## Setting the isotopically pure lattice thermal conductivity at 300 K of GaP (zinc blende) by adjusting the pressure

We want the pressure at which GaP (zinc blende) has an isotopically pure lattice thermal conductivity at 300 K of 119.1 W/(m K), give or take 0.7 W/(m K), and find it with PBEsol in VASP. Only the settings 0, 0.5, 1 and 2 GPa are available for runs.

Starting at 0 GPa, the result is 115.1 W/(m K). With the first run at the end of the available range and its result too low, the search can only move one way. Next is 0.5 GPa, which gives 119.1 W/(m K). That is within the tolerance, and the search is complete.